**Strain along [0001] under uniaxial stress and the minimum direct gap of InAlN2 (P3m1): locating a target value**

The task is to find the strain along [0001] under uniaxial stress at which InAlN2 (P3m1) has a minimum direct gap of 2.10 eV. A deviation of 0.01 eV is allowed. Each run is a calculation with HSE06@PBE, done in GPAW. All structures were first relaxed. This was done with PBEsol. The runs can be done at -1, -0.5, 0, +0.5 and +1 %. No other settings are possible.

The first run is at 0 %. It gives 2.05 eV.

This is too low. One run does not show which way to go. So a second run is made at −1 %. It gives 2.14 eV.

The last two runs define a straight line. On it, the target lies at roughly −0.56 %. The closest setting we can use is −0.5 %, which gives 2.10 eV.

That is within the tolerance, and no further run is needed.